This memo describes a search among 16 crystals of space group P4/mmm for a crystal whose transverse speed of sound is 2.5 km/s, within 0.1 km/s. Each candidate is calculated in turn with PET-OMAD-S in UPET 0.3.1.

The following table gives the mean nearest-neighbour distance of the candidates, based on earlier calculations.

```
candidate,mean nearest-neighbour distance (Å)
TiTaW2,2.7525
Hg2Pd,2.7682
Si2GeSn,2.6958
Ti2FeRe,2.6088
RuOsSi2,2.5313
Ta2PtW,2.7800
Hf3TiN4,2.1752
AuPt,2.8087
CaPbF4,2.4106
Sc2BiSb,2.9329
NbVC2,2.1517
MgPd,2.7287
MgZnCu6,2.5543
PtWMo2,2.7710
TaNb,2.8357
CdPbSe2,2.9422
```

Among crystals of space group P4/mmm, a larger mean nearest-neighbour distance has mostly gone together with a lower transverse speed of sound in earlier results, and the search uses this to choose the next candidate.

1. The search begins with Sc2BiSb. Its transverse speed of sound is 2.3 km/s.
2. Since the value is too low, the next choice is TaNb, with a smaller mean nearest-neighbour distance of 2.8357 Å. The result is 1.3 km/s.
3. Against expectation, TaNb lies further from the target. The mean nearest-neighbour distance alone does not decide the outcome, so the search goes on. Since the value is too low, the next choice is RuOsSi2, with a smaller mean nearest-neighbour distance of 2.5313 Å. The result is 3.3 km/s.
4. A linear estimate puts the target at a mean nearest-neighbour distance of about 2.6531 Å. Of the remaining crystals, Si2GeSn comes closest with 2.6958 Å, and its calculation gives 2.5 km/s.

With this result, the search for a crystal near 2.5 km/s is complete.